For BAs (zinc blende), the question is which biaxial strain in the (001) plane gives a phonon-limited electron mobility at 300 K normal to the strained plane of 2265.40 cm²/(V s), within 10.00 cm²/(V s). Calculations with PBEsol, run in Quantum ESPRESSO, are used to answer it. The mobility also draws on other calculations: HSE06 bands from VASP, and GGA electron–phonon couplings from Quantum ESPRESSO. Keep in mind that runs exist only for -2.4, -1.2, 0, +1.2 and +2.4 %, so the answer must be one of these settings.

A first calculation at 0 % yields 1336.02 cm²/(V s).

This is too low, and with only one run it is not yet clear which way to go. A second run is therefore made at −2.4 %, giving 2300.04 cm²/(V s).

The runs at −2.4 % and 0 % lie on either side of the target. At −1.2 %, between them, the value is 2264.30 cm²/(V s).

The run at −1.2 % gives 2264.30 cm²/(V s), which meets the target. In total the search needed three runs.